Finding the pressure that gives Bi2TeO6 (Cmce) a wanted refractive index at 589 nm

The aim is to find the pressure at which Bi2TeO6 (Cmce) has a refractive index at 589 nm of 2.749, to within 0.005. Runs are made with PBEsol in VASP 6.6.1. Possible runs are restricted to the settings 0, 3, 6 and 9 GPa.

We start at 3 GPa and obtain 2.781.
The value is above the target. With a single point the direction is not yet known, so we try 0 GPa next and get 2.826.
Drawing a straight line through the last two points puts the target near 5.1 GPa. We run at 6 GPa, the closest setting, and get 2.751.
The result falls within the tolerance. No further runs are needed.